We want to find, among 16 crystals of four elements, a crystal with a longitudinal speed of sound of 3.7 km/s, allowing 0.2 km/s either way. The longitudinal speed of sound is calculated for one candidate after another with SevenNet-0 in SevenNet 0.13.0.

From earlier calculations, we already know the volume per atom of each candidate. They are listed here.

| candidate | structure | volume per atom (Å³) |
|---|---|---|
| SrAgSCl | P4/nmm | 23.5 |
| Zn2InAgSe4 | I-42m | 26.3 |
| ScGaCu2O4 | Imm2 | 12.3 |
| YTaSi2O8 | I-4m2 | 11.3 |
| CaTa2SnO7 | Imma | 13.7 |
| YAl2InN4 | P-42m | 13.8 |
| Sc2AlCu3O6 | C2/m | 12.1 |
| TaCo3Rh3W | P-4m2 | 13.5 |
| BeFeCoSi | F-43m | 9.7 |
| K2Si2Ge2O7 | P-3m1 | 15.6 |
| Si2GeSnO8 | C2/m | 9.5 |
| Ba2TaRuO6 | Fm-3m | 13.8 |
| ZnCd2HgS4 | P1 | 24.9 |
| LaCeB4C4 | P4/m | 11.2 |
| HfTa2NbMo4 | P4/mmm | 17.3 |
| NaSn2HO5 | Cm | 13.7 |

Earlier results for crystals of four elements show that those with a larger volume per atom mostly have a lower longitudinal speed of sound. We can use this to guide our choice.

1. First up is Sc2AlCu3O6, for which we obtain 6.7 km/s.
2. We are above the target, so we go to ZnCd2HgS4, whose volume per atom of 24.9 Å³ is larger. This gives 3.8 km/s.

We are now close enough to the target of 3.7 km/s, and this crystal is the one we wanted.